Which crystal should we pick? The candidates are 11 crystals of three elements. The goal is a shear modulus of 9.1 GPa, within 2.0 GPa. We compute the shear modulus of each candidate separately, with MACE-MPA-0+D3(BJ) in MACE. Before we start, here is the formation energy of each candidate, taken from earlier calculations.

| candidate | formation energy (eV/atom) |
|---|---|
| Al2GeO5 (Pnma) | -2.72 |
| GaAlSb2 (P-4m2) | -0.10 |
| Al4GaAs5 (I-4) | -0.40 |
| In8As7P (I-42m) | -0.18 |
| Ba4TeSe3 (Pm-3m) | -1.99 |
| YSbO4 (P2/c) | -2.64 |
| RbKS3 (Cmc2_1) | -0.96 |
| GeBiTe3 (R-3) | -0.16 |
| Al3InO6 (Cm) | -2.62 |
| ScTaO4 (I-4m2) | -3.38 |
| MgSn3O4 (P4mm) | -1.72 |

We can use a trend seen in crystals of three elements. Those with a higher formation energy mostly have a lower shear modulus.

The first candidate is Ba4TeSe3. Its shear modulus comes out at 23.5 GPa. Too high, so the next pick has a higher formation energy. That is RbKS3, at -0.96 eV/atom, and it comes out at 10.0 GPa. That is our crystal. In total we made two runs.